For 12 crystals of space group I-4m2, the elastic constant C44 is not yet known. The crystal that reaches 19 GPa, within 2 GPa, is located by calculating the candidates successively with PBE in GPAW. Previous calculations have established the volume per atom of all candidates. The values are collected in the table that follows.

| candidate | volume per atom (Å³) |
|---|---|
| AlIn2As2P | 26.280 |
| Al2InSbAs2 | 27.557 |
| AlIn2As3 | 27.278 |
| AlIn2N3 | 14.009 |
| AlIn2P3 | 24.329 |
| Si5Sn | 22.725 |
| MgCd2Te3 | 35.361 |
| TaAlO4 | 11.814 |
| MgZn2Se2S | 23.412 |
| YCoCuP2 | 14.470 |
| AlIn2Sb3 | 33.906 |
| AlGa2Sb3 | 30.014 |

The choice follows a trend seen in earlier results for crystals of space group I-4m2, in which a larger volume per atom mostly goes with a lower elastic constant C44.

Starting with Al2InSbAs2, one obtains an elastic constant C44 of 40 GPa. This is too high, so a crystal with a larger volume per atom is taken next: MgCd2Te3, whose volume per atom is 35.361 Å³. It gives 18 GPa. Since this result is within the tolerance, the crystal in question is the one looked for.